# Choosing the strain along [100] under uniaxial stress at which ScTaGe4 (F222) attains a required volume per atom

At which strain along [100] under uniaxial stress does the volume per atom of ScTaGe4 (F222) reach 17.29 Å³, to within 0.01 Å³? Calculations with PET-OMat-S in UPET 0.3.1 are used to find out. The choice of settings is limited to -0.8, 0, +0.8 and +1.6 %, and no further values can be calculated.

Starting at +0.8 %, we obtain 17.38 Å³. The value so far is too high. Since stretching a crystal usually gives it more volume, the next setting to try is 0 %, which gives 17.29 Å³. This is within the tolerance of the target, and the search is complete.